Using PET-MAD-S 1.6 in UPET 0.3.1, we went through 11 crystals of space group Cc one candidate at a time, looking for one with a Young's modulus of 305.22 GPa, within 8.00 GPa.

The volume per atom of each candidate is known from earlier calculations and is listed below.

| candidate | volume per atom (Å³) |
|---|---|
| NaHgAsS3 | 23.7 |
| GaCuTeS | 22.7 |
| SrLa2P2Cl2 | 26.8 |
| Cu3I2Br | 25.6 |
| Li2GeSe3 | 23.8 |
| Ga2TeSeS | 27.4 |
| Li2GeSeS2 | 21.4 |
| Ge2SnC3 | 13.2 |
| Nb4AsP3 | 16.4 |
| CuPdIr2B2 | 12.0 |
| LiPSe2 | 21.9 |

Earlier work on crystals of space group Cc shows that their volume per atom and Young's modulus mostly move in opposite directions: a larger volume per atom tends to mean a lower Young's modulus. This informs our choice. For GaCuTeS, the first candidate, we obtain 76.63 GPa. To bring the result up, we pick a crystal with a smaller volume per atom, namely Ge2SnC3 (13.2 Å³), and obtain 300.69 GPa. This is within the tolerance of the target value, so this crystal is the one we were looking for, found after two runs.